At which biaxial strain in the (001) plane does the band gap of SiSe2 (Ibam) reach 1.967 eV, within 0.009 eV? Calculations with r2SCAN+D3(BJ) in GPAW answer this. Only the settings -1.5, -0.75, 0, +0.75 and +1.5 % are available for runs.

At 0 %, the first run yields 1.997 eV. This value is too high. With only one run, the direction is open. A second run at −0.75 % gives 1.950 eV. No setting meets the target of 1.967 eV. It falls between the results for −0.75 % and 0 %, which are neighbours. Both miss the tolerance. −0.75 % comes closest, at 1.950 eV. Linear interpolation places the target near −0.48 %.